**Control of the volume per atom of ZrHfS4 (P-3m1) by way of the pressure**

The aim is to find the pressure at which ZrHfS4 (P-3m1) has a volume per atom of 20.68 Å³, to within 0.08 Å³. Each run uses PBE+D3(BJ) in VASP 6.6.1. Results can be obtained at 0, 1, 2 and 4 GPa, but not at intermediate settings.

Starting at 0 GPa, the calculation returns 21.65 Å³.

The value so far is too high. Since pressure lowers the volume per atom, the next setting is 2 GPa. It gives 20.65 Å³. The target was 20.68 Å³. This result is within the tolerance, so no further run is needed.